Which of 12 crystals of two elements has a maximum zone-centre phonon frequency without LO shift within 20 cm⁻¹ of 601 cm⁻¹? Candidates are calculated one by one with rev-vdW-DF2 in CP2K. The table lists the mean nearest-neighbour distance of each candidate, taken from earlier calculations.

| candidate | structure | mean nearest-neighbour distance (Å) |
|---|---|---|
| BaSn5 | P6/mmm | 3.2195 |
| PbSe | rock salt | 3.1199 |
| NbC | rock salt | 2.2454 |
| ZrO2 | I4_1/amd | 2.0768 |
| CuBr | zinc blende | 2.4638 |
| RuBi2 | Pnnm | 2.7650 |
| BaSe3 | P4/mbm | 2.9009 |
| YPb3 | Cu3Au type | 3.4920 |
| TiO2 | I4_1/amd | 1.9430 |
| HfO2 | I4_1/amd | 2.0464 |
| YCd3 | Fm-3m | 3.0974 |
| PtSe2 | CdI2 type | 2.5450 |

The candidates are crystals of two elements. For such crystals of two elements, earlier results link a larger mean nearest-neighbour distance with a lower maximum zone-centre phonon frequency without LO shift in most cases. The choice relies on this link. Starting with NbC, the result is 518 cm⁻¹. The result is too low, so the next candidate has a smaller mean nearest-neighbour distance: HfO2, at 2.0464 Å. It gives 649 cm⁻¹. Fitting a straight line to the last two points gives a target mean nearest-neighbour distance near 2.1193 Å. ZrO2, with 2.0768 Å, is the nearest candidate left and gives 611 cm⁻¹. The value falls inside the tolerance. This is the crystal the search was for.